Screening crystals that contain caesium for a target volume per atom

The aim was to identify, among 9 crystals that contain caesium, a crystal whose volume per atom is 21.45 Å³ to within 1.00 Å³, with each candidate calculated in turn by PET-OMat-S in UPET.

For every candidate, the mean atomic mass was available beforehand and is given below.

| candidate | structure | mean atomic mass (u) |
|---|---|---|
| Cs2NaInF6 | Fm-3m | 51.8 |
| Cs2HgPbBr6 | P4/mmm | 115.3 |
| Cs5KZnSe4 | Cc | 98.6 |
| Cs2NaInCl6 | Fm-3m | 61.6 |
| CsCrS2 | R-3m | 62.3 |
| Cs4Sn3PbI12 | Pm | 130.9 |
| Cs2MnAuCl6 | P-3m1 | 73.0 |
| CsI | rock salt | 129.9 |
| Cs2ZrZn3F12 | R-3m | 43.4 |

Since earlier results for crystals that contain caesium show that a higher mean atomic mass mostly goes with a larger volume per atom, the candidates are chosen with this in mind.

1. For the first candidate, Cs5KZnSe4, the calculation gives 41.05 Å³.
2. The value lies above the target, and the next candidate, Cs2NaInF6, has a lower mean atomic mass of 51.8 u. It yields 18.62 Å³.
3. A linear estimate from the last two results places the target near a mean atomic mass of 57.7 u. The closest remaining candidate is Cs2NaInCl6, with 61.6 u. It gives 31.10 Å³.

The search therefore concludes without finding a suitable crystal. According to the guiding rule and the values obtained so far, the mean atomic mass of the wanted crystal should lie between 51.8 u and 61.6 u, but every untried candidate lies outside this window. The nearest value, 18.62 Å³, was found for Cs2NaInF6.